## Identifying a crystal with a required band gap among crystals that contain gallium

This section describes a search among 15 crystals that contain gallium for a band gap of 2.80 eV (tolerance 0.10 eV). Candidates were calculated sequentially with HSE06 in VASP. The structures employed here were taken from earlier relaxations performed with r2SCAN. The mean atomic mass of each candidate is already known and is listed below.

```
candidate	mean atomic mass (u)
GaAlN2 (I-42d)	31.18
GaCuO2 (P6_3/mmc)	41.32
GaInAg2O4 (P-3m1)	58.03
Al2GaInO6 (Cm)	33.45
Ga2In5Sb7 (R3m)	111.85
Ga3Os (P4_2/mnm)	99.85
Ga3In2As5 (Cm)	81.34
Al3GaSbAs3 (Amm2)	62.15
Ga6SbAs5 (P3m1)	76.23
Ga2CuPS2 (I-4m2)	49.68
AlGa4Sb5 (Cm)	91.47
Al2GaSb2P (Cm)	66.36
Sc3Ga2InN6 (C2/c)	39.43
Al5Ga3As8 (Cm)	58.97
AlGa2As2P (P3m1)	57.87
```

The choice of the next candidate draws on earlier results for crystals that contain gallium, in which a higher mean atomic mass was mostly accompanied by a smaller band gap.

Starting with AlGa4Sb5, the calculated band gap is 0.92 eV. Since the result is too low, a candidate with a lower mean atomic mass was selected, namely Ga2CuPS2 (49.68 u), which gives 1.64 eV. As the result falls short of the target, we turned to GaAlN2, whose mean atomic mass is lower (31.18 u). The calculated value is 4.24 eV. Joining the last two points by a straight line suggests a mean atomic mass of roughly 41.43 u. We therefore calculated GaCuO2 (41.32 u), the closest of those left, obtaining 2.45 eV. A straight line through the last two results puts the target at a mean atomic mass of about 39.34 u. Of the remaining candidates, Sc3Ga2InN6 comes closest (39.43 u), and it gives 2.75 eV. This is the crystal sought, identified after five runs.